Pressure required for a target density in ScN (rock salt)

To find the pressure giving ScN (rock salt) a density of 4.608 g/cm³ (tolerance 0.020 g/cm³), a series of PBEsol calculations was run in VASP. Calculations are available only at the following settings: 0, 5, 10, 15 and 20 GPa.

The search starts at 20 GPa, with a result of 4.741 g/cm³. Given that the present value is too high and that pressure raises the density, the appropriate next setting is 10 GPa. It gives 4.570 g/cm³. The runs at 10 GPa and 20 GPa enclose the target. The intermediate setting 15 GPa gives 4.657 g/cm³. The search ends without a match. Between the adjacent settings 10 GPa and 15 GPa the result crosses the target of 4.608 g/cm³, yet both results lie outside the tolerance. Best result: 4.570 g/cm³, at 10 GPa. Estimated setting for 4.608 g/cm³ by linear interpolation: about 12.2 GPa.